**Search among crystals of four elements for a target Debye temperature**

Which of 12 crystals of four elements has a Debye temperature of 331.9 K, within 20.0 K? The Debye temperature is calculated for one candidate at a time with SevenNet-0 in SevenNet. For all candidates, the mean atomic mass is known beforehand:

\begin{tabular}{lrr}
\hline
candidate & structure & mean atomic mass (u) \\
\hline
Al5GaAs3P3 & P31m & 43.5 \\
Al3NiRhIr & P3m1 & 72.5 \\
Be3HgSe2S2 & P3m1 & 56.2 \\
Li3Al2GaO6 & C2/m & 20.0 \\
Hf2TiVO8 & P2/m & 48.6 \\
Sn4TeSeS2 & P2/m & 93.2 \\
Zr2HfNbO8 & Cm & 48.5 \\
W2MoSi5Ge & Cm & 75.2 \\
Ta2VCo6Ni3 & R3m & 78.5 \\
YGaIn2O6 & R3 & 48.4 \\
Al4SiSnO10 & Amm2 & 25.9 \\
TaNb5As2P4 & Imm2 & 76.6 \\
\hline
\end{tabular}

Among crystals of four elements, a higher mean atomic mass mostly goes with a lower Debye temperature, according to earlier results. The search uses this.

For Al5GaAs3P3, the first candidate, the Debye temperature comes out as 380.9 K.

This is too high, so the next candidate has a higher mean atomic mass: Hf2TiVO8, with 48.6 u. It gives 516.9 K.

The result for Hf2TiVO8 lies further from the target, although the mean atomic mass suggested otherwise. The search continues with this in mind. To bring the value down, W2MoSi5Ge is taken next, with a higher mean atomic mass of 75.2 u. It gives 358.6 K.

From the last two points, a linear estimate points to a mean atomic mass of roughly 79.7 u. Ta2VCo6Ni3, with 78.5 u, is the nearest candidate left. Its result is 337.2 K.

This is the crystal sought, and the search ends.